The transverse strain of InCd3 (Immm) depends on the strain along [100] under uniaxial stress. The setting at which it reaches −0.582 %, within 0.050 %, is located here by calculations with PBE+D3(BJ) in CP2K. The available settings are restricted to -1.6, -0.8, +0.8 and +1.6 %, and no intermediate values can be computed.

The initial run is made at +0.8 %. It gives −0.263 %.
The value obtained so far is too high. Since a crystal that is stretched in one direction usually shrinks across it, the next run is made at +1.6 %, which gives −0.562 %.
The result is thus close enough to the target, and the search is complete after two runs.